Among 12 crystals of space group R3c, one with a formation energy of -0.385 eV/atom is sought. The tolerance is 0.080 eV/atom. Calculations use PBE in the unnamed code and cover one candidate per run. The following table gives each candidate with its mean atomic mass, known beforehand.

```
candidate  mean atomic mass (u)
LiNbO3                     29.6
TiRuO3                     39.4
NaNbO3                     32.8
LiSbS3                     45.0
CoRuO3                     41.6
NaNbS3                     42.4
DyGaO3                     56.0
LiTaS3                     56.8
MnCoO3                     32.4
NaNbSe3                    70.6
GaInSe3                    84.3
CoNiO3                     33.1
```

Guide for the search: earlier results for crystals of space group R3c. In these, the formation energy is mostly higher where the mean atomic mass is higher. The first calculation is for LiTaS3. The result is -0.982 eV/atom. The last result is too low. A crystal with a higher mean atomic mass is next. This is NaNbSe3, with a mean atomic mass of 70.6 u. It gives -0.730 eV/atom. Since the value is too low, GaInSe3 follows. Its mean atomic mass of 84.3 u is higher. The calculation gives -0.420 eV/atom. This crystal matches the target of -0.385 eV/atom. The search is complete after three runs.